Search among crystals that contain iodine for a set volume per atom

Among 10 crystals that contain iodine, one with a volume per atom of 22.344 Å³ (tolerance 0.800 Å³) is sought. The volume per atom is calculated candidate by candidate using PBE in VASP 6.6.1. For each candidate, the mean atomic mass is known in advance:

```
candidate         structure  mean atomic mass (u)
MnZnPI                 P3m1                 69.55
Cs2CuAsI6             Fm-3m                116.57
CsGeI3     cubic perovskite                117.25
CsNaI2                P-3m1                102.42
NaHg2SI              P4/mmm                116.63
V2Se8I                 I422                 78.23
TlCdI3                 Cmcm                139.50
CsCaI2Cl             P4/mmm                 92.45
Na2H2IN                  Pm                 31.48
Ag2IBr                 C2/m                105.64
```

In earlier results for crystals that contain iodine, those with a higher mean atomic mass have mostly had a larger volume per atom. This trend, which holds for crystals that contain iodine, is used to guide the choice.

1. The first candidate is V2Se8I, with a volume per atom of 27.176 Å³.
2. The result exceeds the target, so a crystal with a lower mean atomic mass is needed. MnZnPI, with 69.55 u, gives 23.525 Å³.
3. This is too high, so a crystal with a lower mean atomic mass is tried next: Na2H2IN, whose mean atomic mass is 31.48 u. It gives 17.627 Å³.

The search ended without a match. Going by the results so far and the rule that guided the search, the wanted crystal should have a mean atomic mass between 31.48 u and 69.55 u, but none of the untried candidates falls within that range. The closest result was that of MnZnPI, at 23.525 Å³.